Biaxial strain in the (110) plane needed to reach a target mean nearest-neighbour distance for TiAu4 (I4/m)

Using the unnamed code with r2SCAN, we look for the biaxial strain in the (110) plane at which the mean nearest-neighbour distance of TiAu4 (I4/m) comes to 2.8264 Å, to within 0.0010 Å. At settings other than 0, +0.8, +1.6 and +2.4 %, no runs can be done.

At 0 %, the first run gives 2.8073 Å. So far the result is too low. Because stretching a crystal usually moves its atoms apart, the search turns to +0.8 %. The run there gives 2.8133 Å. From the last two results, a straight line suggests roughly +2.55 %. The nearest choice is +2.4 %, which gives 2.8264 Å. This falls within the tolerance, so the search for 2.8264 Å ends with three runs.

All runs described above are listed below in the order in which they were made.

```
strain (%)  mean nearest-neighbour distance (Å)
0                                        2.8073
0.8                                      2.8133
2.4                                      2.8264
```